To find out which biaxial strain in the (111) plane gives NaF (rock salt) a band gap of 6.259 eV, within 0.009 eV, we carry out a series of PBEsol calculations in ABINIT 10.8.3. Calculations are available only at the following settings: -0.75, 0, +0.75 and +1.5 %.

Starting at +0.75 %, the result is 6.147 eV. The value is below the target, but a single run does not show the direction, so we try +1.5 % next and obtain 6.075 eV.

From a linear estimate based on the last two runs, the target should be reached near -0.42 %. The closest setting we can use is -0.75 %, and it yields 6.259 eV. This is close enough to 6.259 eV to end the search, which took three runs in total.